Which of 11 crystals of two elements has an effective electron mass of 0.57 mₑ, within 0.02 mₑ? The candidates were calculated one at a time with TASK in GPAW 26.7.0 to answer this. The calculations start from structures that had already been relaxed with PBEsol. Previous calculations supply the band gap for all candidates, listed in the table that follows.

```
candidate     structure  band gap (eV)
BN             wurtzite           6.27
NaF           rock salt          10.35
SO3                R-3c           2.58
Li3As          P6_3/mmc           1.73
Na2Se      antifluorite           4.61
SiO2             rutile           7.77
InN            wurtzite           0.50
GaAs        zinc blende           1.63
ZrO2             P2_1/c           4.87
GaN            wurtzite           3.14
AlN            wurtzite           5.78
```

Earlier results for crystals of two elements show that those with a larger band gap mostly have a larger effective electron mass, and this guided the choice of candidates.

The first calculation, for Li3As, gives an effective electron mass of 0.31 mₑ. The value is too low, which points to a crystal with a larger band gap, and Na2Se, whose band gap is 4.61 eV, yields 0.33 mₑ. To raise the value, the search moves to a larger band gap and takes BN (6.27 eV), which gives 0.39 mₑ. As the result falls short of the target, SiO2, with a larger band gap of 7.77 eV, is calculated next and gives 0.47 mₑ. A straight line through the last two results puts the target at a band gap of about 9.64 eV. Of the candidates left, NaF comes nearest, at 10.35 eV, and it gives 0.62 mₑ. After five runs, the search closes without finding the crystal. The rule that guided it, applied to the values obtained, calls for a band gap from 7.77 eV to 10.35 eV, but no remaining candidate has a band gap in that range. The closest value came from NaF, which gave 0.62 mₑ.